HfNb2MoN4 (P2/m): determination of the biaxial strain in the (001) plane required for a specified density

The aim is to establish, by PBEsol calculations in VASP, the biaxial strain in the (001) plane at which the density of HfNb2MoN4 (P2/m) equals 9.914 g/cm³ to within 0.020 g/cm³. Calculations can only be run at the following settings: 0, +1, +2 and +3 %.

The initial run was made at 0 % and gave 10.072 g/cm³. The result stands too high, and stretching a crystal usually lowers its density. On that basis +2 % is chosen next and gives 9.771 g/cm³. A straight line through the last two runs suggests +1.0 %. The nearest setting that can be used is +1 %, giving 9.918 g/cm³. This meets the target of 9.914 g/cm³ within tolerance. The search is complete after three runs.